Looking for the right formation energy among crystals of space group C2/m

We're looking among 10 crystals of space group C2/m for one with a formation energy of −1.644 eV/atom, to within 0.080 eV/atom. We work through them one by one, using PBEsol in VASP 6.6.1.

Earlier calculations give us the mean nearest-neighbour distance for each candidate, listed here:

```
candidate   mean nearest-neighbour distance (Å)
FeNiO2                                   2.0594
MgIn2                                    3.1744
TiTa5C6                                  2.1928
In2O3                                    2.0900
Ba2TaBiO6                                2.1690
V3RuO8                                   1.8992
Ta2WMo2                                  2.7326
NaTlSb2Se4                               2.8630
LiVS2                                    2.4105
Co5Rh                                    2.4427
```

Earlier results for crystals of space group C2/m show that those with a larger mean nearest-neighbour distance mostly have a higher formation energy. We can use that to guide the choice.

The first candidate is NaTlSb2Se4, which gives −0.485 eV/atom.

Since the result is above the target, we pick LiVS2 with its smaller mean nearest-neighbour distance of 2.4105 Å. That gives −1.169 eV/atom.

The linear estimate from the last two results says mean nearest-neighbour distance should be about 2.0963 Å. We take In2O3, with 2.0900 Å, the closest left, and get −1.597 eV/atom.

This crystal fits, and the search ends after three runs.